**The longitudinal speed of sound of crystals that contain osmium and the search for a target value**

The question is which of 13 crystals that contain osmium reaches a longitudinal speed of sound of 5.37 km/s, with a tolerance of 0.10 km/s. PET-MAD-S 1.6 calculations in UPET 0.3.1 test one candidate at a time. Each candidate's volume per atom is known from earlier calculations and appears in the following table.

```
candidate  structure  volume per atom (Å³)
OsO3       ReO3 type                 12.99
LuYAuOs        F-43m                 20.57
Ta4RuOs3          C2                 15.98
Al4RuOs       P2_1/c                 13.92
Ta4Ru3Os          C2                 15.91
ZrOs       CsCl type                 17.52
LaYMgOs        F-43m                 23.49
HfOs       CsCl type                 17.09
OsSi       CsCl type                 12.59
OsSbP         Pmn2_1                 18.25
LuYZnOs        F-43m                 19.92
LuYMgOs        F-43m                 21.32
Cd3Os4Si3       C2/m                 14.99
```

For crystals that contain osmium, earlier results show that the longitudinal speed of sound is mostly lower when the volume per atom is larger, so the next candidate is chosen with that in mind.

The search starts with LaYMgOs, which gives 3.36 km/s. That lies below the target. Choosing a smaller volume per atom leads to OsSbP, at 18.25 Å³, which gives 5.42 km/s. Its result matches the target of 5.37 km/s within the tolerance, and the search stops after two runs.